Target: a band gap of 2.461 eV for PbZrO3 (Amm2), within 0.004 eV. Parameter: biaxial strain in the (010) plane. Method: LDA in CP2K. Only the settings -1.6, -0.8, 0, +0.8 and +1.6 % can be run.

The first run, at 0 %, gives 2.502 eV. The result exceeds the target. A second run at +1.6 %, needed to establish the direction, yields 2.547 eV. A linear estimate from the last two points puts the target near −1.46 %. The run at −1.6 %, the closest available setting, gives 2.463 eV. The deviation from the target is within the tolerance, which ends the search.